The search looks among 9 crystals that contain zirconium for one with a maximum zone-centre phonon frequency without LO shift of 655 cm⁻¹, within 9 cm⁻¹. Each candidate is calculated in turn with PET-OMAD-S in UPET.

For all candidates, the mean atomic mass is known in advance. The values are as follows.

```
candidate   structure  mean atomic mass (u)
ZrSi3Ge3C        P3m1                 50.67
ZrTaNb2N4       P-6m2                 64.25
ZrHfN2         P4/mmm                 74.43
Zr3Hf3SiN7       I4mm                 66.81
ZrIrSi3          I4mm                 73.54
Zr2HfTiO8        Immm                 44.73
Zr2Al3In3       P-4m2                 75.98
ZrHf4N5          R-3m                 87.52
ZrHf2TiN4          Cm                 69.01
```

Among crystals that contain zirconium, a higher mean atomic mass mostly goes with a lower maximum zone-centre phonon frequency without LO shift, according to earlier results. The search made use of this.

The first calculation, for ZrHf2TiN4, gives 581 cm⁻¹. This is too low. A crystal with a lower mean atomic mass is next. This is ZrTaNb2N4, with a mean atomic mass of 64.25 u. It gives 654 cm⁻¹. This crystal is the one sought. The search needed two runs in total.